The aim here is to find, among 10 crystals of three elements, one with a band gap of 2.4 eV to within 0.2 eV. Each candidate is calculated in turn using mBJ in VASP. All calculations start from structures that had already been relaxed with PBE. We already know the mean atomic mass of each candidate, collected in the table below.

| candidate | structure | mean atomic mass (u) |
|---|---|---|
| GaIn3O6 | Cm | 51.02 |
| ZrTiSe4 | Cmmm | 75.83 |
| Ga2InN3 | R3 | 49.38 |
| GaAlSb2 | P3m1 | 85.06 |
| YInN2 | R-3m | 57.94 |
| Ga2InN3 | P3m1 | 49.38 |
| SrZrO3 | Imma | 45.37 |
| MgSiO3 | R-3 | 20.08 |
| TiZnO3 | R-3 | 32.25 |
| GaIn3As4 | P-43m | 89.23 |

Earlier results for crystals of three elements show that those with a higher mean atomic mass mostly have a smaller band gap, which helps guide the choice here.

Starting with ZrTiSe4, the calculation gives 0.0 eV. That is too low, so we turn to a crystal with a lower mean atomic mass: GaIn3O6, whose mean atomic mass is 51.02 u. It gives 3.1 eV. From a linear estimate based on the last two results, the target lies at a mean atomic mass of about 56.62 u. Among those left, YInN2 is nearest (57.94 u) and gives 2.5 eV. That makes it the crystal the search was after, and it ends after three runs.